Using PBE in VASP 6.6.1, we searched for the share of S replaced by Te at which the lattice parameter c of SnPb3S4 (P4/mmm) came to 12.6020 Å, within 0.0600 Å. We were able to run the calculations at 0, 25, 50, 75 and 100 % and at no other settings.

The first run, at 75 %, gave 12.8005 Å. The value was above the target. Since one run could not show the direction, a second run was made at 50 %, which gave 12.6382 Å. As this was close enough to 12.6020 Å, the search was finished.